Using G0W0@LDA in ABINIT 10.8.3, we work through 11 crystals that contain nitrogen, one at a time, in search of a minimum direct gap of 2.004 eV within 0.200 eV. Before these calculations, the crystal structures are relaxed with PBEsol.

The table below lists the known mean atomic mass of every candidate.

```
candidate,structure,mean atomic mass (u)
H4BrN,P-43m,16
ZnSiN2,P3m1,30
ScGaN2,P3m1,36
Sc2GaN3,P-3m1,34
CaBe2N2,P-3m1,17
BN,rock salt,12
Au4BrN,P-43m,147
Li2SnN2,P-3m1,32
Sc2AlN3,P-3m1,26
ScN,zinc blende,29
MgBe2N2,P-3m1,14
```

For crystals that contain nitrogen, earlier results link a higher mean atomic mass to a mostly smaller minimum direct gap, and the search relies on this link. We begin with ScN, which gives 3.583 eV. This is too high, so we turn to a crystal with a higher mean atomic mass: ScGaN2, with 36 u, which gives 3.305 eV. Since the result is too high, the next candidate has a higher mean atomic mass. We choose Au4BrN (147 u) and obtain 1.879 eV. This crystal is the one the search looks for, so it ends here.